We seek the biaxial strain in its plane at which MoS2 (single layer) has a band gap of 1.039 eV, to within 0.050 eV, and determine it with PBE calculations in Quantum ESPRESSO. Calculations are available only at the following settings: 0, +1.5, +3 and +4.5 %.

Starting at +4.5 %, we find 0.724 eV. Because the opening run used a setting at the end of the range and fell short, every remaining candidate lies on a single side of it. We take +1.5 % next and obtain 1.320 eV. The last two runs, joined by a straight line, point to roughly +2.9 %. At +3 %, the nearest available setting, the result is 1.006 eV. This is close enough to the target, and no further run is needed.